## Finding a crystal with a chosen effective electron mass among crystals of space group I4_1/amd

We have 8 crystals of space group I4_1/amd. We want one with an effective electron mass of 0.273 mₑ, give or take 0.006 mₑ. Each candidate is calculated in turn, using WC in SIESTA.

Earlier calculations give the band gap of each candidate. They are listed below.

```
candidate  band gap (eV)
BaAu2O2             1.60
SnSiO4              1.76
BaLi2O2             2.65
BaAg2O2             1.72
SrLi4N2             0.93
SiGeO4              1.61
BaCu2O2             1.44
HfCdN2              0.66
```

In earlier results for crystals of space group I4_1/amd, band gap and effective electron mass mostly rise together. So we pick candidates by their band gap. We start with BaLi2O2. The result is 0.410 mₑ. Above the target, so the next candidate should have a smaller band gap. SnSiO4, at 1.76 eV, gives 0.276 mₑ. This crystal meets the target, 0.273 mₑ, and we stop after two runs.